Screening sheets that contain tungsten for a target energy above the bulk

I looked for an energy above the bulk of 0.573 J/m², within 0.004 J/m², among 10 sheets that contain tungsten. Each candidate was calculated in turn, using SevenNet-0+D3(BJ) in SevenNet 0.13.0. From earlier calculations, the candidates have the following layer spacings.

| candidate | form | layer spacing (Å) |
|---|---|---|
| WMoSe4 | 4 layers | 6.414 |
| Cu2WP2Cl2 | 3 layers | 5.286 |
| WMoTe4 | 2 layers | 6.853 |
| WS2 | 2 layers | 6.012 |
| WSe2 | 2 layers | 6.420 |
| W2Mo2Se3S5 | 2 layers | 6.081 |
| W3MoS8 | 2 layers | 6.004 |
| WTeS | 4 layers | 6.573 |
| W2SeS3 | 2 layers | 6.136 |
| WMoS4 | 2 layers | 5.927 |

The choice follows a trend seen for sheets that contain tungsten: where the layer spacing is larger, the energy above the bulk is mostly higher too. W2SeS3 came first, with a result of 0.518 J/m². Too low. Next was WSe2, with a larger layer spacing of 6.420 Å. The result was 0.573 J/m². This one fits, so I stopped here.